We want a density of 5.994 g/cm³ for Sn5Te4S (I4/mmm), within 0.008 g/cm³. The setting to change is the biaxial strain in the (001) plane. All runs are PBE calculations in VASP. We can only run the calculation at -0.5, 0, +0.5 and +1 %. No other settings are available.

The first run, at +0.5 %, gives 5.939 g/cm³. The last run gives a value that is too low. The next setting follows from the fact that stretching a crystal usually lowers its density. It is 0 %, and it gives 5.996 g/cm³. It is within the tolerance. So two runs were enough to reach the target. To hit 5.994 g/cm³ exactly, the setting would be about +0.018 %, interpolated between the runs.